Screening films with (110) faces for a target minimum direct gap

The task is to find, among 12 films with (110) faces, one with a minimum direct gap of 5.481 eV, within 0.200 eV. Candidates are calculated one after another with PBEsol in Quantum ESPRESSO.

Earlier calculations provide the mean nearest-neighbour distance of all candidates, listed here.

\begin{tabular}{lrrr}
\hline
candidate & crystal structure & film & mean nearest-neighbour distance (Å) \\
\hline
BaLi4P2(110) & I4\_1/amd & 8.2 Å & 2.439 \\
RbNaF2(110) & P4/mmm & 13.2 Å & 2.480 \\
Ba2YTaO6(110) & Fm-3m & 11.9 Å & 2.149 \\
SnSiO4(110) & C222\_1 & 10.2 Å & 1.695 \\
Pb2TeSe(110) & Pmc2\_1 & 15.9 Å & 2.977 \\
CaCl2(110) & fluorite & 9.4 Å & 2.729 \\
Mg2ZnCdO4(110) & P4mm & 11.0 Å & 2.097 \\
SiO2(110) & C222\_1 & 4.4 Å & 1.628 \\
LaTaN2O(110) & Fmmm & 5.6 Å & 2.029 \\
InCuTe2(110) & I-42d & 6.5 Å & 2.581 \\
InSb(110) & zinc blende & 13.8 Å & 2.811 \\
GaAgTe2(110) & I-42d & 11.1 Å & 2.628 \\
\hline
\end{tabular}

Earlier results for films with (110) faces show that those with a larger mean nearest-neighbour distance mostly have a smaller minimum direct gap, and we use this to guide the choice.

1. Starting with BaLi4P2(110), we obtain 0.212 eV.
2. The value is too low. SnSiO4(110), whose mean nearest-neighbour distance is smaller at 1.695 Å, comes next and gives 2.725 eV.
3. The result lies below the target, so we pick SiO2(110), whose mean nearest-neighbour distance of 1.628 Å is smaller. Its result is 5.506 eV.

With this result inside the tolerance, the search stops here, after three runs.